## Finding a suitable maximum zone-centre phonon frequency without LO shift among crystals that contain antimony

The task is to find which of 11 crystals that contain antimony has a maximum zone-centre phonon frequency without LO shift of 687.21 cm⁻¹, within 20.00 cm⁻¹. We shall calculate the maximum zone-centre phonon frequency without LO shift with PBE+D4 in CP2K, taking one candidate after another. Earlier calculations provide the following values of the volume per atom for the candidates.

| candidate | volume per atom (Å³) |
|---|---|
| In3SbP2 (I-4m2) | 28.719 |
| SrCaSbI (P4/mmm) | 34.960 |
| AlGaSbAs (R3m) | 26.064 |
| Al3SbAs2 (I-4m2) | 24.825 |
| Bi2Sb2Te3Se3 (Pm) | 30.304 |
| K3Sb (Fm-3m) | 38.379 |
| K3SbTe4 (I-43m) | 37.480 |
| B2SbAs (P-4m2) | 15.744 |
| Sb2Te2Se (R-3m) | 30.167 |
| AlBSbAs (P3m1) | 20.552 |
| SbO2 (C2/c) | 13.247 |

Among crystals that contain antimony, a larger volume per atom has mostly gone with a lower maximum zone-centre phonon frequency without LO shift in earlier results, and this helps us decide what to try next. The first candidate is Bi2Sb2Te3Se3. Its maximum zone-centre phonon frequency without LO shift comes out as 178.46 cm⁻¹. Since the value is too low, we look for a smaller volume per atom. SbO2 has 13.247 Å³, and its result is 695.00 cm⁻¹. The result is near enough to 687.21 cm⁻¹, and this crystal is the one we wanted.